At which shear strain between [0001] and [11-20] does the minimum direct gap of CdSe (wurtzite) reach 1.218 eV, within 0.005 eV? Runs with EV93 in VASP answer this. Before these calculations, all structures had been relaxed with HSE06. The choice is limited to 0, +2.25, +4.5 and +6.75 %, since calculations are possible at these settings and at no others.

First, 0 %: the run gives 1.281 eV.

The first run used the setting at one end of the range, and its result was too high. Only settings on one side remain, so the next run used +2.25 %, which gave 1.256 eV.

The result moved the right way, though not far enough. At +6.75 %, the next run gives 1.174 eV.

The last two runs, joined by a straight line, point to about +4.3 %. At +4.5 %, the nearest available setting, the result is 1.217 eV.

This is within the tolerance. The search is complete after four runs.